The question here is at which share of Be replaced by Cd the lattice parameter a of BeSe (zinc blende) reaches 5.39 Å, within 0.05 Å. I answered it with r2SCAN calculations in VASP 6.6.1. The calculations can only be done at 0, 25, 75 and 100 %.

A first run is made at 0 %. It gives 5.17 Å. The first result, taken at the outermost setting, was under the target. The search can only move one way from there, so 25 % followed, giving 5.42 Å. The result matches 5.39 Å within the tolerance. So the search stops after two runs. Between the runs, an interpolation puts exactly 5.39 Å at about 22.0 %.